### A crystal with the wanted ionisation energy, picked from single layers

We want a crystal with an ionisation energy of 4.915 eV, within 0.080 eV, from a list of 11 single layers. Method: HSE06@PBE, program: GPAW 26.7.0, one candidate per run. Before these calculations, all structures had been relaxed with rev-vdW-DF2. From earlier calculations we already know the band gap for every candidate. Here they are:

| candidate | band gap (eV) |
|---|---|
| GaSBr | 2.3 |
| WMoTe2Se2 | 1.8 |
| PbC2O4 | 4.6 |
| ZrSeS | 1.6 |
| Sn2BiSb3Te8 | 0.9 |
| GeC | 2.8 |
| BN | 5.7 |
| Ge4Se3S | 1.7 |
| GeSnBi4Te8 | 1.0 |
| WCl2O2 | 3.3 |
| Ge2Sb2Se5 | 0.9 |

For single layers, past results show band gap and ionisation energy mostly rising together: a larger band gap, a higher ionisation energy. That steers the search.

The first run is GeSnBi4Te8, giving 5.121 eV. Too high, so we chose Sn2BiSb3Te8, with a smaller band gap of 0.9 eV. It gives 4.940 eV. This is the crystal we were looking for, found after two runs.